Suppose we want the formation energy of CoWP (Pnma) to be -0.4658 eV/atom, give or take 0.0100 eV/atom. What share of W replaced by Mn is needed? Calculations with PBE, using Quantum ESPRESSO 7.5, will tell us. We are limited to a fixed set of settings here, namely 0, 25, 50, 75 and 100 %, so no other values can be chosen.

The first run, at 75 %, gives -0.5762 eV/atom.

That is too low, and a single run cannot tell us which way to go, so we make a second run at 25 %. It gives -0.4630 eV/atom.

The result is close enough to the target value of -0.4658 eV/atom, so no further runs are needed.